Here the question is which of 12 crystals of space group R3m that contain selenium reaches a density of states near the Fermi level of 0.194 states/eV per atom, within 0.020 states/eV per atom. The candidates are calculated with rev-vdW-DF2 in VASP, one at a time. The table below lists the volume per atom of each candidate, taken from earlier calculations.

| candidate | volume per atom (Å³) |
|---|---|
| CdSiTe2Se | 26.089 |
| Cd4SnTe4Se | 27.826 |
| ReSeS | 18.714 |
| NbSe2 | 21.771 |
| ZrPbSe3 | 27.208 |
| GaHgSeS | 24.035 |
| Hg4SnTe4Se | 28.003 |
| SiPbSe3 | 25.276 |
| NiPt3Se4 | 19.046 |
| TaSeS | 20.678 |
| GaSbTe2Se | 28.115 |
| TiMnSe3 | 20.599 |

Earlier results for crystals of space group R3m that contain selenium show that those with a larger volume per atom mostly have a lower density of states near the Fermi level, and this guides the choice of candidates. First we calculate SiPbSe3 and obtain 0.238 states/eV per atom. This is above the target. A larger volume per atom should help. ZrPbSe3 has a volume per atom of 27.208 Å³, and its result is 0.200 states/eV per atom. This matches the target within the tolerance, so this crystal is the one we were looking for.